Finding a crystal with a chosen band gap among crystals of space group Cm

In this example we had 8 crystals of space group Cm and wanted to find one with a band gap of 0.733 eV, within 0.020 eV. We calculated the band gap with PBEsol+D3(BJ) in PySCF, one candidate at a time. The structures used here came from an earlier relaxation with PBE+D3(BJ).

For every candidate, the mean atomic mass was known in advance. It is given in the table below.

| candidate | mean atomic mass (u) |
|---|---|
| Sn2SeS3 | 68.76 |
| As4Se3S3 | 63.28 |
| In6Te5S | 113.25 |
| In6Te2Se3S | 101.09 |
| In6Te4SeS | 109.20 |
| In6Te3Se2S | 105.14 |
| Bi3SbTe4Se2 | 141.70 |
| In6Se5S | 92.99 |

We used a trend seen in earlier results for crystals of space group Cm: those with a higher mean atomic mass mostly had a smaller band gap. This guided which candidate we picked.

We began with Bi3SbTe4Se2 and obtained a band gap of 0.148 eV.

The last value was too low, so we looked for a lower mean atomic mass. With 92.99 u, In6Se5S fit, and it gave 0.523 eV.

A straight line through the last two results put the target at a mean atomic mass of about 65.71 u. Of the candidates left, As4Se3S3 came nearest (63.28 u), and it gave 0.737 eV.

Since this matched the target of 0.733 eV closely enough, we had found the crystal we wanted.